**Volume per atom across crystals of space group Pn-3m that contain oxygen: search for a target value**

Goal: a volume per atom of 22.51 Å³ (tolerance 0.50 Å³) among 11 crystals of space group Pn-3m that contain oxygen. Method: PBEsol in VASP, one candidate per run. I list the candidates with their mean atomic mass, which was available before the search.

```
candidate  mean atomic mass (u)
Ag2O                         77
LiAg3O2                      60
Cs3RbO2                      86
In2O                         82
NaLi3O2                      13
Li2O                         10
Na3LiO2                      18
LiCu3O2                      38
Na2O                         21
KNa3O2                       23
K3LiO2                       26
```

For crystals of space group Pn-3m that contain oxygen, earlier results show that a higher mean atomic mass mostly goes with a larger volume per atom, and I choose the next candidate on that basis.

My first calculation was for LiCu3O2. It gave 10.39 Å³. The result is below the target. Next came Cs3RbO2, with a higher mean atomic mass of 86 u, which gave 28.56 Å³. A straight line through the last two results puts the target at a mean atomic mass of about 70 u. Of the remaining candidates, Ag2O comes nearest (77 u), and it gave 17.34 Å³. By a linear estimate from the last two results, the target corresponds to a mean atomic mass near 81 u. The closest candidate left is In2O, at 82 u. It gave 21.18 Å³. I stopped after four runs without finding the crystal. Given the search rule and my results, its mean atomic mass should lie between 82 u and 86 u, and every untried candidate falls outside that range. The best I reached was 21.18 Å³ for In2O.